### A screen of crystals of three elements by cohesive energy

Among 14 crystals of three elements, we look for one with a cohesive energy of 5.6 eV/atom, within 0.1 eV/atom, calculating each candidate separately with PBEsol in VASP. All geometries had been relaxed with HSE06 prior to the calculations reported here.

Each candidate is listed here with its mean atomic mass, which needs no new calculation.

```
candidate        mean atomic mass (u)
B2AsP (Cm)                       31.9
GeSnC2 (P-4m2)                   53.8
B4AsP3 (Cm)                      26.4
BaSrO2 (P4/mmm)                  64.2
MgCdS2 (P3m1)                    50.2
GeSiC2 (P-4m2)                   31.2
AlAuS2 (P3m1)                    72.0
Si6GeC5 (P31m)                   25.1
ZnGeP2 (P-4m2)                   50.0
SrCaO2 (P4/mmm)                  39.9
Ga2SbP (P-4m2)                   73.0
BaSrO4 (Cmmm)                    48.2
SrMgO2 (P4/mmm)                  36.0
MgCdSe2 (P-4m2)                  73.7
```

Among crystals of three elements, a higher mean atomic mass mostly goes with a lower cohesive energy, according to earlier results. The search uses this to choose the next candidate. Calculating SrMgO2 first gives a cohesive energy of 5.0 eV/atom. The value falls short of the target, so the next choice is B4AsP3, whose mean atomic mass is lower at 26.4 u. Its result is 5.5 eV/atom. With this result, the search has found its crystal after two runs.